At which biaxial strain in the (0001) plane does GaBAsP (R3m) have a minimum direct gap of 2.05 eV, to within 0.02 eV? We address this with DD-RSH-CAM calculations in VASP 6.6.1. The atomic positions and cell shapes were taken from a prior HSE06 relaxation. Runs were possible only at the settings -1.2, 0, +1.2 and +2.4 %.

A first calculation at +1.2 % returns 1.73 eV. The value falls short of the target. A second run at +2.4 % is needed to find the direction. It yields 1.56 eV.

A straight line through the last two runs reaches the target at about -1.1 %. The nearest available setting is -1.2 %. It gives 2.05 eV. This value meets the target of 2.05 eV within the tolerance. The search is complete.

The runs described above are summarised here in the order in which they were performed.

```
strain (%)  minimum direct gap (eV)
1.2                            1.73
2.4                            1.56
-1.2                           2.05
```